Searching among films that contain nickel for a given density of states near the Fermi level

We look among 17 films that contain nickel for one with a density of states near the Fermi level of 0.83 states/eV per atom, within 0.02 states/eV per atom. The candidates are calculated one after the other with PBE, using GPAW.

The table below lists the mean nearest-neighbour distance of each candidate, taken from earlier calculations.

```
candidate,crystal structure,film,mean nearest-neighbour distance (Å)
NiB(001),Cmcm,6.0 Å,1.930
NiCuRu(110),I4mm,9.1 Å,2.490
ZrNiGe2(100),Pmn2_1,7.9 Å,2.500
Ni2B(101),I4/mcm,8.1 Å,2.049
Ta2Al3Ni3(100),–,"8 Å, Ni at the surface",2.513
NiSi(110),Pmmn,8.9 Å,2.324
YNi2Si2(100),I4/mmm,7.9 Å,2.395
Ga3Ni2(0001),P-3m1,4.9 Å,2.502
NiPdBi2(10-10),P-3m1,7.4 Å,2.697
NiPtGe2(010),Pmc2_1,12.1 Å,2.420
NiRuGe2(100),P2_1,9.5 Å,2.431
NiRuSiGe(001),P2_1/m,19.4 Å,2.361
LiAl2Ni(110),Heusler,4.2 Å,2.524
AlNi(001),Pmmn,10.2 Å,2.447
Zr2Hf3Ni5(001),–,"10 Å, Zr at the surface",2.596
NiCu2Sn(001),Cmcm,4.3 Å,2.534
YHfCoNi(010),Pmc2_1,5.1 Å,2.486
```

Since earlier results for films that contain nickel show the density of states near the Fermi level mostly to be higher when the mean nearest-neighbour distance is larger, the candidates are chosen with this in mind.

For the first candidate, ZrNiGe2(100), the density of states near the Fermi level comes out at 0.54 states/eV per atom. That is too low, so the next candidate is a crystal with a larger mean nearest-neighbour distance: NiPdBi2(10-10), whose mean nearest-neighbour distance is 2.697 Å. It gives 0.86 states/eV per atom. The last two results, taken on a straight line, point to a mean nearest-neighbour distance of about 2.679 Å. We therefore take Zr2Hf3Ni5(001), whose mean nearest-neighbour distance of 2.596 Å is nearest, and obtain 0.82 states/eV per atom. This crystal meets the requirement, and the search is complete.